The biaxial strain in the (0001) plane is varied until the volume per atom of ZrTe2 (CdI2 type) comes to 27.981 Å³, within 0.050 Å³. The runs use LDA in Quantum ESPRESSO 7.5. The search is limited to the settings 0, +0.75, +1.5 and +2.25 %, since runs are possible there and nowhere else.

The search starts at 0 %. The result is 27.648 Å³. The current result is too low, and stretching a crystal usually gives it more volume. The search therefore continues with +0.75 %, which gives 27.966 Å³. This result is close enough to the target, so no further run is needed.